Calculations with PBE, run in VASP, can tell us at which pressure the change in volume per atom of HfSn3F10 (Pmmm) comes to −6.7 %, within a tolerance of 0.4 %. The calculations can only be carried out at a fixed set of settings, namely 3, 6, 9 and 12 GPa.

The first run, at 9 GPa, gives −9.1 %. That is too low, and a single run does not show which way to move, so a second run is made at 3 GPa. It gives −3.6 %.

Drawing a straight line through the two most recent results points to about 6.4 GPa. We take the closest setting, 6 GPa, and get −6.6 %. This is close enough to the target of −6.7 %, so the search stops after three runs.